The task is to find, among 11 crystals of the NiAs type that contain antimony, a crystal whose density is 6.6 g/cm³ within 0.1 g/cm³. Calculations with PET-OMAD-S in UPET treat one candidate after another.

Each candidate's mean atomic mass is already available, as listed here.

```
candidate  mean atomic mass (u)
BiSb                     165.37
NiSb                      90.23
GeSb                      97.19
PdSb                     114.09
PtSb                     158.42
CoSb                      90.35
AlSb                      74.37
GaSb                      95.74
SbTe                     124.68
SnSb                     120.23
TiSb                      84.81
```

Among crystals of the NiAs type that contain antimony, a higher mean atomic mass has mostly gone with a higher density in earlier results, and the search uses this. We begin with CoSb. Its density comes out as 9.2 g/cm³. To lower the result, we choose AlSb, whose mean atomic mass of 74.37 u is lower. The calculation gives 5.4 g/cm³. The last two results, joined by a straight line, reach the target at a mean atomic mass of about 79.42 u. Next comes TiSb, the closest left at 84.81 u, which gives 6.6 g/cm³. The search stops here, since this crystal meets the requirement. It took three runs.